Finding the pressure at which Mn3AlC (Pm-3m) reaches a target volume per atom

At which pressure does the volume per atom of Mn3AlC (Pm-3m) reach 11.052 Å³, within 0.020 Å³? This question is answered by calculations with SevenNet-l3i5 in SevenNet. Calculations can be carried out only at the following settings: 0, 2.5, 5 and 10 GPa.

The run at 10 GPa serves as a starting point and gives 10.561 Å³.

Because the current value is too low and pressure lowers the volume per atom, the setting is moved accordingly. The run at 5 GPa gives 10.797 Å³.

A straight line through the last two runs reaches the target at about -0.4 GPa. The nearest available setting is 0 GPa, which gives 11.045 Å³.

This agrees with the target of 11.052 Å³ within the tolerance, which concludes the search after three runs.